I looked for the strain along [100] under uniaxial stress at which the transverse strain of RbLiSe (P4/nmm) hits -0.256 % (tolerance 0.060 %), using rev-vdW-DF2 in CP2K. Runs are only available at -2.4, -1.2, +1.2 and +2.4 %.

Starting at -2.4 %: 0.602 %. A crystal that is stretched in one direction usually shrinks across it. With the current value too high, that points to -1.2 %, and the run there gives 0.294 %. A linear estimate from the last two runs points to about +0.9 %, so I ran the nearest setting, +1.2 %: -0.293 %. This is within the tolerance, and the search is done.